At which thickness of a film with (100) faces does the mean nearest-neighbour distance of SiGeN2O (P2_1) reach 1.6954 Å, within 0.0010 Å? We answer this with calculations using PET-OMat-S in UPET 0.3.1. The calculations can be done only at 4.8, 9.7, 14.5 and 19.3 Å.

We begin with 19.3 Å. This gives 1.6987 Å. The first run used the setting at one end of the range, and its result was too high. Only settings on one side of it are left. The next run uses 9.7 Å. It gives 1.6910 Å.

The target lies between the results at 9.7 Å and 19.3 Å. So the next run is at 14.5 Å, between the two. It gives 1.6960 Å. The tolerance is met. The search took three runs in total.